Using SevenNet with SevenNet-0, we looked for the pressure at which BaSi2 (P6/mmm) attains a change in volume per atom of -1.1 %, accepting results within 0.1 %. Runs are available at 0.5, 1, 1.5 and 2 GPa and at no other settings.

The first run, at 1 GPa, gives -2.1 %. That falls short of the target. To find out which way the setting should move, we ran a second calculation at 2 GPa, which gives -4.0 %. From a straight line through the last pair of results, the target should be reached near 0.47 GPa. The nearest setting available to us is 0.5 GPa, and it yields -1.1 %. The result falls within the tolerance, so this setting is the one we keep.